**Finding the pressure that gives VHI (P6_3/mmc) a chosen lattice parameter c**

This section looks for the pressure that gives VHI (P6_3/mmc) a lattice parameter c of 6.657 Å, allowing a tolerance of 0.020 Å. The calculations were carried out with MACE-MPA-0 in MACE 0.3.16. The calculations were limited to the settings 0, 2, 4 and 6 GPa. Any answer therefore refers to one of these values rather than to a point in between.

Starting at 0 GPa gives a value of 7.029 Å. It is known that pressure usually shortens the lattice parameters. As the result up to this point was too high, this pointed towards 2 GPa, which gave 6.855 Å.

The last two runs, joined by a straight line, point to about 4.3 GPa. At 4 GPa, the closest setting to that, the value is 6.742 Å. A straight line through the last two runs reaches the target at about 5.5 GPa. The nearest available setting is 6 GPa, which gives 6.653 Å. Since this is within the tolerance, the search stopped at this point, having taken four runs.